Goal: find the biaxial strain in the (100) plane at which the volume per atom of Ti2CoCu (P4/mmm) equals 14.489 Å³ to within 0.007 Å³. Method: EAM calculations in LAMMPS 22 Jul 2025. Only the following settings can be used in a run: -2, -1, 0, +1 and +2 %.

Run 1 is at -1 % and gives 14.425 Å³. The next run uses 0 % and gives 14.446 Å³. This choice follows from two facts: the value so far is too low, and stretching a crystal usually gives it more volume. The linear estimate from the last two runs is about +2.0 %. At +2 %, the nearest available setting, the result is 14.552 Å³. A linear estimate from the last two runs puts the target near +0.8 %. We use the closest available setting, +1 %. It gives 14.486 Å³. The result meets the target of 14.489 Å³ within the tolerance. The search stops here.